Adjusting strain along [010] under uniaxial stress to reach a chosen uniaxial stress for ThTi2O6 (C2/c)

Runs with PBEsol in the unnamed plane-wave code are used to pin down the strain along [010] under uniaxial stress at which the uniaxial stress of ThTi2O6 (C2/c) equals 0.85 GPa, to within 0.20 GPa. For reference, the available settings are -1, -0.5, +0.5 and +1 %, and no others.

Starting at -1 %, the result is -1.72 GPa. +0.5 % was chosen next because more stretching needs more tensile stress and the last value was too low. It comes out at 0.86 GPa. That is near enough to 0.85 GPa. Search finished after two runs.